## Which biaxial strain in the (001) plane gives Ba2YInSe5 (Cmc2_1) the wanted band gap

The target is a band gap of 2.36 eV for Ba2YInSe5 (Cmc2_1), with a tolerance of 0.01 eV. The setting varied is biaxial strain in the (001) plane. Each run is a GLLB-SC calculation in GPAW 26.7.0. r2SCAN was used for the preceding structure relaxation. No setting other than -1, -0.5, 0, +0.5 and +1 % is open for a run.

The first run, at 0 %, gives 2.38 eV. The value is above the target. A second run at −1 % is needed to find the direction. It gives 2.43 eV. The last two points, joined by a straight line, meet the target at about +0.40 %. The closest setting on offer is +0.5 %. There the value is 2.36 eV. That is within the allowed distance from 2.36 eV. The search is complete.